Target lattice parameter a for Mg3ZnO4 (Pm-3m) through adjustment of the pressure

For Mg3ZnO4 (Pm-3m), we search for the pressure that brings the lattice parameter a to 4.1649 Å within 0.0070 Å. Each run is an r2SCAN calculation in the unnamed code. Keep in mind that calculations can be run only at 0, 5, 10, 15 and 20 GPa, so the answer has to be one of these settings.

We start at 0 GPa and obtain 4.2226 Å. The result so far is too high, and pressure usually shortens the lattice parameters. On that basis the search continues with 10 GPa, which returns 4.1502 Å. The target is now bracketed by 0 GPa and 10 GPa. A run at 5 GPa, in between, gives 4.1843 Å. The search ends without a match. The target of 4.1649 Å falls between the results for 5 GPa and 10 GPa, which are neighbours among the available settings, yet both miss it by more than the tolerance. Of the two, 10 GPa comes closest at 4.1502 Å. Interpolating linearly, the target would be reached at about 7.8 GPa.